Which share of N replaced by C gives CdGeN2 (P3m1) a distance to the site's neighbours of 1.7661 Å, within 0.0060 Å? To find out, we ran PET-OMat-S calculations in UPET 0.3.1 at several settings. We were able to run the calculations at 0, 5.56, 12.5 and 25 %, and at no other settings.

Starting at 12.5 %, we obtain 1.8590 Å.

This is too high, and a single run does not show which way to go. A second run at 0 % gives 1.7665 Å. The search is therefore complete after two runs.